### Finding the strain along [111] under uniaxial stress that gives NiSi2 (fluorite) a chosen volume per atom

At which strain along [111] under uniaxial stress does the volume per atom of NiSi2 (fluorite) reach 12.70 Å³, within 0.01 Å³? Calculations with LDA in SIESTA 5.4.2 answer this. The choice is limited to -2, -1, 0, +1 and +2 %, since runs are possible only there.

A first run at 0 % yields 12.82 Å³.

The value so far is too high. Since stretching a crystal usually gives it more volume, the next setting is -2 %, which gives 12.70 Å³. This is within the tolerance, so the search ends after two runs.